Finding the biaxial strain in the (001) plane at which SnSiO4 (Cmmm) reaches a set density

Which biaxial strain in the (001) plane brings the density of SnSiO4 (Cmmm) to 5.978 g/cm³, within 0.010 g/cm³? Calculations with PBE+D3(BJ), done in CP2K, settle this. The choice of setting is limited to -3, -2, -1 and 0 %.

Run 1 is at 0 %. It gives 5.747 g/cm³. The value is too low. We know that stretching a crystal usually lowers its density. So we move to -1 %. The result is 5.824 g/cm³. From the last two runs, a straight line puts the target at about -3.0 %. At -3 %, the closest setting, the run gives 5.979 g/cm³. This is close enough. The search stops.